A search was made among 10 crystals that contain indium for a Young's modulus of 53 GPa, within 7 GPa, with each candidate calculated in turn using PET-OMAD-S in UPET 0.3.1.

The table below gives the volume per atom of every candidate, as known from previous calculations.

| candidate | structure | volume per atom (Å³) |
|---|---|---|
| Al2InP2N | P3m1 | 18.56 |
| In2CdTe4 | I-4 | 34.42 |
| MgAl2In2CdS8 | Imm2 | 20.70 |
| AlGa2InAs4 | P-4m2 | 24.10 |
| In4AsP3 | R3m | 26.09 |
| Al2InSb2As | P3m1 | 28.68 |
| Ga2InBi2As | Cm | 30.24 |
| AlGa4InN6 | P3m1 | 11.88 |
| ScInN2 | P-3m1 | 11.85 |
| In2AsP | P3m1 | 26.80 |

Earlier results for crystals that contain indium showed that those with a larger volume per atom mostly had a lower Young's modulus, and this guided the choice of candidates.

The first calculation, for In2AsP, yielded 70 GPa.

As the value exceeded the target, the next candidate was Al2InSb2As, whose volume per atom was larger at 28.68 Å³. The result was 65 GPa.

By a linear estimate from the two latest results, the target corresponds to a volume per atom of about 33.19 Å³. The closest remaining candidate, In2CdTe4 at 34.42 Å³, yielded 35 GPa.

A straight line through the last two results put the target at a volume per atom of about 30.98 Å³. Of the candidates left, Ga2InBi2As came nearest, at 30.24 Å³, and it gave 49 GPa.

This result identified the crystal that had been sought, after four runs.